# Lattice parameter a of PtS (P4_2/mmc) as a function of pressure

At which pressure does the lattice parameter a of PtS (P4_2/mmc) reach 3.438 Å, within 0.007 Å? We answer this with calculations using PBEsol in GPAW 26.7.0. The available settings are 0, 3, 6 and 12 GPa. Values between them cannot be run.

At 0 GPa, the first run gives 3.475 Å.

At this point the result is too high. It is known that pressure usually shortens the lattice parameters. Applying this, the next setting is 3 GPa, and the run gives 3.438 Å. This lies within the tolerance around the target, and the search is complete after two runs.